**Ga4In4Se5S3 (Pm): share of Ga replaced by Al required for a target band gap**

For Ga4In4Se5S3 (Pm), the share of Ga replaced by Al giving a band gap of 0.55 eV within 0.02 eV is sought by calculation (LDA, SIESTA). Only the following settings are open for runs: 0, 25, 50, 75 and 100 %.

The first calculation, at 50 %, yields 0.80 eV.

Too high. One run does not show which way to go, so a second run at 75 %: 0.95 eV.

From a linear estimate through the last two points, the target lies at about 8 %. The nearest setting available is 0 %, which gives 0.56 eV.

That meets the target 0.55 eV within tolerance. Search stopped after three runs.